### A search among crystals that contain sulfur for a prescribed volume per atom

The question addressed here is which of 11 crystals that contain sulfur has a volume per atom of 24.842 Å³, within 0.300 Å³. The volume per atom is calculated with PBEsol in the unnamed code, one candidate at a time. For all candidates, the mean atomic mass is available beforehand. The values are as follows.

| candidate | mean atomic mass (u) |
|---|---|
| KBiS2 (P4/mmm) | 78 |
| GaInS3 (C2/m) | 56 |
| KAuS (Cmcm) | 89 |
| CdCu2SiS4 (Aem2) | 49 |
| Cd2TeS (P3m1) | 96 |
| Cd5SeS4 (R3m) | 77 |
| Mg3SnTe2S2 (P4/mmm) | 64 |
| InS (Pnma) | 73 |
| SnPb5Se2S4 (Cmmm) | 120 |
| Sn2TeS (Pm) | 99 |
| ZnHg4S5 (I-4m2) | 103 |

For crystals that contain sulfur, earlier results indicate that the volume per atom is mostly larger where the mean atomic mass is higher. The choice of the next candidate follows this. For Cd2TeS, the first candidate, the calculated volume per atom is 29.209 Å³. As the value exceeds the target, the next candidate is chosen with a lower mean atomic mass. This is Mg3SnTe2S2 (64 u), which yields 23.657 Å³. A straight line through the last two results puts the target at a mean atomic mass of about 71 u. Of the remaining candidates, InS comes nearest (73 u), and it gives 22.829 Å³. The result for InS does not follow the rule of thumb, as it moved away from the target. The mean atomic mass is therefore not all that matters, and the search is continued. With the value too low, KAuS is chosen next for its higher mean atomic mass of 89 u. Its result is 26.897 Å³. A straight line through the last two results puts the target at a mean atomic mass of about 81 u. KBiS2 comes nearest among those left, at 78 u. It gives 24.946 Å³. This identifies the crystal sought, after five runs.